We screen 10 crystals with the zinc-blende structure for a band gap of 1.8 eV, allowing 0.1 eV, with sequential r2SCAN+D3(BJ) calculations in VASP 6.6.1.

The following table collects the mean nearest-neighbour distance of each candidate as obtained in earlier calculations.

```
candidate	mean nearest-neighbour distance (Å)
BeS	2.10
BAs	2.06
HgS	2.56
BN	1.56
HgSe	2.67
BeSe	2.22
GaP	2.35
HgTe	2.83
BP	1.95
GaN	1.95
```

The choice of candidates follows a trend seen in earlier results for crystals with the zinc-blende structure. In these, a larger mean nearest-neighbour distance usually comes with a smaller band gap. The first candidate is BeS, whose band gap comes out at 3.6 eV. To bring the value down, we move to HgS, which has a larger mean nearest-neighbour distance (2.56 Å). Its result is 0.0 eV. A straight line through the last two results puts the target at a mean nearest-neighbour distance of about 2.33 Å. Of the remaining candidates, GaP comes closest (2.35 Å) and gives 1.8 eV. This crystal fulfils the criterion, which concludes the search.